Here the search is over 15 crystals of four elements for a maximum zone-centre phonon frequency without LO shift of 394 cm⁻¹, allowing 20 cm⁻¹. The calculations are done one at a time with GFN1-xTB in tblite 0.8.0.

Earlier calculations give the volume per atom for every candidate, listed below.

```
candidate    structure  volume per atom (Å³)
ZrWSe3S           P3m1                20.785
Al3GaIn3As7        R3m                24.164
Al2Ga6As7P        P3m1                23.221
Ga8GeSnO16         P-1                11.527
Al2Ga4As5N        P3m1                21.338
Ga4SbAs2P        I-42m                24.716
GaIn4AsP4         Imm2                25.758
Ga4SbAs2P3         R3m                24.040
AlGaIn4P6         P3m1                24.743
AlGa4SbAs4       I-4m2                24.525
Si3Ge2PbC2        Cmm2                17.277
NbW3SeS7          P3m1                17.068
Al4Ga2As5P        P3m1                22.276
HfSi4GeN8          R3m                 9.659
AlB3As2P2         Pmm2                17.431
```

To choose the next candidate, it helps that for crystals of four elements a larger volume per atom has mostly gone with a lower maximum zone-centre phonon frequency without LO shift in earlier results.

The first candidate is Si3Ge2PbC2, with a maximum zone-centre phonon frequency without LO shift of 729 cm⁻¹.

Too high, so the next choice is GaIn4AsP4, whose volume per atom is larger at 25.758 Å³. The result is 356 cm⁻¹.

A straight line through the last two results puts the target at a volume per atom of about 24.894 Å³. Of the remaining candidates, AlGaIn4P6 is closest, at 24.743 Å³, and it gives 384 cm⁻¹.

That is within tolerance, so this crystal is the answer to the search.